We look for a minimum direct gap of 2.40 eV, within 0.20 eV, among 12 crystals that contain caesium. The minimum direct gap is calculated with PBE+D4 in CP2K, one candidate at a time. The table below gives the known mean atomic mass of each candidate.

| candidate | mean atomic mass (u) |
|---|---|
| CsAu (CsCl type) | 164.94 |
| Cs2Rb2BrCl3 (P4mm) | 77.88 |
| Cs2CaH2Cl2 (P4/mmm) | 54.12 |
| CsNaF2 (R-3m) | 48.47 |
| CsCaF3 (cubic perovskite) | 46.00 |
| CsGaS2 (C2/c) | 66.69 |
| CsCdF3 (cubic perovskite) | 60.46 |
| CsHgF3 (cubic perovskite) | 78.10 |
| Cs3Sb2Cl9 (P-3m1) | 68.66 |
| CsSrF3 (cubic perovskite) | 55.50 |
| CsAgO (I4/mmm) | 85.59 |
| CsLaAl2As2 (Pm) | 79.27 |

We can lean on earlier results for crystals that contain caesium. In those, crystals with a higher mean atomic mass mostly had a smaller minimum direct gap. The choice follows this trend.

We begin with CsNaF2 and get 5.41 eV. We are above the target. So we look for a higher mean atomic mass. CsAgO, at 85.59 u, gives 1.50 eV. A straight line through the last two results puts the target at a mean atomic mass of about 77.05 u. Of the crystals left, Cs2Rb2BrCl3 comes nearest, at 77.88 u. It gives 4.66 eV. A linear estimate through the last two points gives a mean atomic mass of about 83.39 u. Among the remaining crystals, CsLaAl2As2 is nearest (79.27 u). We get 0.30 eV. This is too low, so we go to a crystal with a lower mean atomic mass. That is CsHgF3, with 78.10 u. Its result is 2.40 eV. That is close enough to 2.40 eV. This crystal is the one we wanted.